**Screening crystals of space group P4/nmm that contain oxygen for a particular band gap**

Among 10 crystals of space group P4/nmm that contain oxygen, the search is for a crystal with a band gap of 1.65 eV, allowing 0.07 eV. Each candidate's band gap is computed in turn with LAK in VASP. Relaxation of the crystal structures preceded these calculations and was carried out with rev-vdW-DF2.

The candidates are listed below together with their mean atomic mass, which is known beforehand.

| candidate | mean atomic mass (u) |
|---|---|
| GePbO2 | 77.96 |
| SnPbO2 | 89.48 |
| CuPbO2 | 75.69 |
| CuGeO2 | 42.04 |
| ZnPbO2 | 76.14 |
| ZnPtO2 | 73.11 |
| MgSn2O3 | 51.62 |
| PbO | 111.60 |
| GeSnO2 | 55.83 |
| CdPbO2 | 87.90 |

Earlier results for crystals of space group P4/nmm that contain oxygen show that those with a higher mean atomic mass mostly also have a larger band gap, and this guides the choice among the candidates. Beginning with MgSn2O3, the band gap is found to be 1.44 eV. The result falls short of the target, and the search turns to a higher mean atomic mass. The choice is GeSnO2, at 55.83 u, which yields 0.65 eV. With GeSnO2, the value moved in the wrong direction, a reminder that the mean atomic mass is only a rough guide. The search proceeds. With the value below the target, SnPbO2 is chosen for its higher mean atomic mass of 89.48 u. Its result is 0.83 eV. Since the value is too low, the next candidate should have a higher mean atomic mass. PbO, with 111.60 u, gives 1.63 eV. This crystal fulfils the requirement, and no further candidates need to be examined.